# Biaxial strain in its plane and the minimum direct gap of SnSe (single layer)

Calculations with LDA in Quantum ESPRESSO 7.5 are used to locate the biaxial strain in its plane at which the minimum direct gap of SnSe (single layer) equals 1.063 eV to within 0.009 eV. The structures had been relaxed with PBE before these calculations. Runs are available only at 0, +0.75, +1.5 and +2.25 %.

The first run, at 0 %, gives 0.875 eV. With the first run at an end of the range and its result too low, the remaining candidates lie on one side. +0.75 % is run next and gives 0.939 eV. A linear estimate from the last two runs puts the target near +2.20 %. The closest setting available is +2.25 %, and it yields 1.060 eV. The search is complete after three runs, since this value is within the tolerance.